Among 9 crystals with the half-Heusler structure, a crystal with a minimum optical phonon frequency of 142.99 cm⁻¹ within 4.00 cm⁻¹ is sought. The candidates are calculated one after another with PET-OMat-S in UPET. Earlier calculations provide the volume per atom for each candidate, as summarized below.

| candidate | volume per atom (Å³) |
|---|---|
| ZnHF | 10.26 |
| CeCuBi | 25.94 |
| CoSiGe | 13.97 |
| HfPtSn | 21.63 |
| HfPdSn | 21.44 |
| WMoSi | 17.83 |
| RuWSi | 16.49 |
| HfNiSn | 18.94 |
| InAuSn | 25.55 |

The choice of candidates was guided by earlier results for crystals with the half-Heusler structure, according to which those with a larger volume per atom mostly show a lower minimum optical phonon frequency.

For HfNiSn, the first crystal calculated, the minimum optical phonon frequency comes out as 167.29 cm⁻¹. The result lies above the target. Accordingly, HfPtSn, whose volume per atom of 21.63 Å³ is larger, is calculated next and gives 143.62 cm⁻¹. The search ends with HfPtSn, whose value of 143.62 cm⁻¹ satisfies the target, after two runs.